Finding the biaxial strain in the (001) plane that gives SiS2 (Ibam) a chosen minimum optical phonon frequency

The task here is to find the biaxial strain in the (001) plane that brings the minimum optical phonon frequency of SiS2 (Ibam) to 68.84 cm⁻¹, with a tolerance of 0.60 cm⁻¹. The answer comes from calculations with r2SCAN+D4 using the unnamed code. Calculations are available only at the following settings: 0, +0.8, +1.6 and +2.4 %.

The first run, at +2.4 %, gives 64.95 cm⁻¹.

Since the first run already sat at one end of the range of settings and its value was too low, the remaining candidates all lie on one side of it. Of these, +1.6 % comes next, and it gives 68.72 cm⁻¹.

The search therefore ends after two runs, since the result is within the tolerance.